At what strain along [0001] under uniaxial stress does the minimum direct gap of GaInO3 (R-3) reach 1.853 eV, to within 0.007 eV? We answer this with calculations using PBE in GPAW 26.7.0. Before these calculations, the structures were relaxed with a different method, PBEsol. Only the settings -0.8, 0, +0.8 and +1.6 % are open to calculation, and no values in between can be tried.

We begin at 0 % and obtain 1.951 eV. This is too high, and a single run does not tell us which way to go. A second run at +0.8 % gives 1.902 eV. The last two points, joined by a straight line, reach the target at about +1.60 %. At +1.6 %, the nearest setting, the result is 1.850 eV. This result lies within the tolerance, which completes the search.